### Matching a required substitution energy within a set of gallium-doped crystals that contain silicon

Candidates: 13 gallium-doped crystals that contain silicon. Wanted: a substitution energy of 0.8 eV, allowing 0.2 eV. Each is calculated in turn with PET-OMat-S in UPET. Table of changes in volume per atom for the candidates, taken from earlier calculations:

```
candidate    crystal structure                      defect  change in volume (%)
Zr2SiSnO8                I-4m2  Ga-doped, cell of 48 atoms                 1.269
SrSiO3        cubic perovskite  Ga-doped, cell of 40 atoms                 2.726
LaCu2Si2                I4/mmm  Ga-doped, cell of 25 atoms                 0.831
SiGe5N8                   R-3m  Ga-doped, cell of 28 atoms                 0.914
Si3Ge5                    Pmm2  Ga-doped, cell of 32 atoms                 0.080
Si3Ge                   Pmc2_1  Ga-doped, cell of 32 atoms                 0.256
Si5PbC6                     Cm  Ga-doped, cell of 24 atoms                 1.574
LaMn2Si2                I4/mmm  Ga-doped, cell of 25 atoms                 1.040
Si8GeSn                    R3m  Ga-doped, cell of 40 atoms                -1.174
Ba2AgSi3                  Fddd  Ga-doped, cell of 24 atoms                 0.910
CuAgHgSiSe4                I-4  Ga-doped, cell of 32 atoms                -0.480
Si2GeSnO8                 Immm  Ga-doped, cell of 48 atoms                -1.064
Si3GeO8                    P-4  Ga-doped, cell of 24 atoms                 1.763
```

For gallium-doped crystals that contain silicon, a larger change in volume per atom has mostly gone with a higher substitution energy in earlier results. This guides the choice here.

1. For Ga-doped Si3Ge, taken first, the calculated substitution energy is 0.3 eV.
2. That is below the target. Moved to a larger change in volume per atom with Ga-doped LaCu2Si2, at 0.831 %. Result: 0.4 eV.
3. Too low, so next a crystal with a larger change in volume per atom: Ga-doped LaMn2Si2 (change in volume per atom 1.040 %), which gives 0.9 eV.

This is the crystal sought (target 0.8 eV). Search stopped after three runs.